# Identification of a crystal with a specified effective electron mass among crystals that contain barium

The effective electron mass of 16 crystals that contain barium is computed candidate by candidate at the PBEsol level in the unnamed plane-wave code until a value of 0.32 mₑ within 0.03 mₑ is obtained.

For each candidate, the minimum direct gap obtained in earlier calculations is summarised in the table below.

| candidate | structure | minimum direct gap (eV) |
|---|---|---|
| BaSrO4 | Cmmm | 2.398 |
| Ba2ZrGeO6 | P4/mmm | 2.058 |
| BaSrZrHfO6 | Pmmm | 3.468 |
| Ba2TaBiO6 | R-3 | 2.488 |
| Ba2NaTlI6 | P4/mmm | 2.622 |
| BaSrHf2O6 | Imm2 | 3.908 |
| BaCaZr2O6 | I-42m | 3.740 |
| BaZr2PbO6 | Pmm2 | 3.532 |
| Ba3SrZr2Pb2O12 | I4mm | 0.696 |
| BaSrHfTiO6 | Pmmm | 2.501 |
| BaMg3Nb2Al2O12 | I4mm | 0.978 |
| Ba2ZrTiO6 | P4mm | 2.455 |
| BaSrZrTiO6 | Pmm2 | 2.822 |
| Ba3Ga2O6 | I4/mmm | 1.532 |
| Ba2TiPbO6 | Amm2 | 1.338 |
| BaLiLaTeO6 | F-43m | 3.306 |

For crystals that contain barium, it is known from earlier results that the effective electron mass is mostly larger where the minimum direct gap is larger. This relation is applied when candidates are chosen. The first candidate, BaSrO4, yields an effective electron mass of 0.58 mₑ. As the result is too high, Ba3Ga2O6 is calculated next, its minimum direct gap of 1.532 eV being smaller. It yields 0.34 mₑ. With this value, the target of 0.32 mₑ is reached, and this crystal was taken as the answer after two runs.